This section determines, by calculation with PET-OMAD-S in UPET, the strain along [1-100] under uniaxial stress that gives GeSn2Te3 (P-3m1) a volume per atom of 29.27 Å³ to within 0.02 Å³. At settings other than -1.2, 0, +1.2 and +2.4 %, no runs could be done.

A first run is made at 0 %. It gives 29.09 Å³.

The current result is too low, and stretching a crystal usually gives it more volume. This fixes the side on which the next setting is chosen. At +2.4 % the calculation gives 29.28 Å³. The result therefore agrees with the target of 29.27 Å³ within the tolerance, and no further run is needed.